**Finding the biaxial strain in the (0001) plane that sets the density of HfSeS (P-3m1)**

This search looks for the biaxial strain in the (0001) plane at which HfSeS (P-3m1) has a density of 6.652 g/cm³, within 0.020 g/cm³. Each run uses PBE+D3(BJ) in the unnamed plane-wave code. Runs are available only at -1.5, 0, +1.5 and +3 %.

The first setting is +1.5 %. It gives 6.816 g/cm³.
The last result was too high. The next setting was chosen on the side indicated by a known effect. That effect is that stretching a crystal usually lowers its density. With +3 %, the value is 6.663 g/cm³.
This is within the tolerance of the target, so the search stops.